For Zn4Te3Se (P-43m), the aim is a transverse speed of sound of 1.99 km/s, within 0.03 km/s. The question is what share of Te replaced by S gets there, and PBEsol+D3(BJ) calculations in SIESTA answer it. The calculations can only be run at a fixed set of settings: 0, 33.3, 66.7 and 100 %.

To begin with, a calculation at 66.7 % yields 2.32 km/s. That is too high, and one run does not show which way to go, so a second run is made at 0 %. It gives 1.99 km/s. With that, the target of 1.99 km/s is met within the tolerance after two runs.